Finding the biaxial strain in the (100) plane that gives Co2AuSn (P4/mmm) a target quasiparticle mass enhancement

We want the quasiparticle mass enhancement of Co2AuSn (P4/mmm) to come to 1.98, give or take 0.01, and we look for the biaxial strain in the (100) plane that does this. Each run is a PBEsol+DMFT calculation in w2dynamics. The structures used here had already been relaxed with another method, PBEsol. The calculations assume a paramagnet at 600 K. Our choice is restricted to -2, -1, 0, +1 and +2 %, because these are the only settings at which a run can be done.

We begin with 0 %, which gives 2.02.

The value is above the target, but one run does not show the direction. So we try −2 %, which gives 1.95.

From the last two runs, a straight line suggests −1.1 %. We take the nearest available setting, −1 %, and obtain 1.98.

With this, we are within the tolerance of the target, and no further runs are needed.